### Search among crystals of three elements for a crystal with a given effective electron mass

We search 10 crystals of three elements for an effective electron mass of 0.43 mₑ, within 0.03 mₑ, with one r2SCAN+rVV10 calculation in VASP per candidate. Before the calculations, each structure was relaxed with PBEsol.

Previously calculated band gaps of the candidates are given in the table below.

```
candidate,band gap (eV)
HfSnO4 (I4_1md),2.9
LuVO4 (I4_1/amd),3.3
LuAsO4 (I4_1/amd),4.4
LuTaO4 (I4_1/amd),4.9
AlInO3 (P6_3/mmc),3.0
MgGeP2 (I-42d),1.6
ZnGeP2 (I-42d),1.4
Ga3InP4 (R3m),1.5
LuNbO4 (I4_1/amd),4.5
Si2CO6 (C222),6.5
```

Among crystals of three elements, a larger band gap has mostly gone with a larger effective electron mass in earlier results. The choice is guided by this.

First, AlInO3 is calculated, giving 0.29 mₑ. Being too low, the result calls for a larger band gap. LuAsO4, with 4.4 eV, gives 0.43 mₑ. LuAsO4 gives 0.43 mₑ, which meets the target of 0.43 mₑ after two runs.